Exercise: the isotropic strain that gives ZnGeP2 (chalcopyrite) a chosen volume per atom

Exercise: at which isotropic strain does the volume per atom of ZnGeP2 (chalcopyrite) reach 19.24 Å³, within 0.09 Å³? Calculations with PBEsol in the unnamed code answer this. Only the settings -3, -2.25, -1.5, -0.75 and 0 % can be used for runs.

The first run, at -3 %, gives 17.97 Å³.

With the value too low and given that a stretched lattice has more volume per atom, the search moves to -2.25 %. Result: 18.39 Å³.

A straight line through the last two runs reaches the target at about -0.73 %. The nearest available setting is -0.75 %, which gives 19.25 Å³.

The result meets the target 19.24 Å³ within the tolerance, so no further run is needed.